The task is to find, among 14 crystals of space group P3m1, one whose minimum direct gap is 2.1 eV, within 0.1 eV. I calculate candidates one by one with mBJ in VASP 6.6.1. Before these calculations, r2SCAN serves to relax the crystal structures. Each candidate's mean atomic mass, already known beforehand, is in the table below.

<table>
<tr><th>candidate</th><th>mean atomic mass (u)</th></tr>
<tr><td>Cd4Hg2Se5S</td><td>106.5</td></tr>
<tr><td>BePbS2</td><td>70.1</td></tr>
<tr><td>MgCd2O3</td><td>49.5</td></tr>
<tr><td>Sc2InBN4</td><td>33.9</td></tr>
<tr><td>HgCdTe2</td><td>142.1</td></tr>
<tr><td>Zn4Te2SeS</td><td>78.5</td></tr>
<tr><td>MgZn2CdS4</td><td>49.5</td></tr>
<tr><td>MgHg2O3</td><td>78.9</td></tr>
<tr><td>MgZn3O4</td><td>35.6</td></tr>
<tr><td>Mg4SiGeO8</td><td>23.3</td></tr>
<tr><td>Cd2SeS</td><td>84.0</td></tr>
<tr><td>MgZn2O3</td><td>33.8</td></tr>
<tr><td>Mg3TeSe2</td><td>59.7</td></tr>
<tr><td>MgZn2Te3</td><td>89.6</td></tr>
</table>

I let earlier results for crystals of space group P3m1 guide the choice. In those, the minimum direct gap is mostly smaller where the mean atomic mass is higher. For HgCdTe2, the first candidate, the minimum direct gap comes out at 0.6 eV. The result falls short, so a crystal with a lower mean atomic mass comes next. For Cd4Hg2Se5S (106.5 u) I get 1.0 eV. Too low, so I move to a lower mean atomic mass. Cd2SeS has 84.0 u and comes out at 2.1 eV. That is within the tolerance, so this is the crystal the search was for.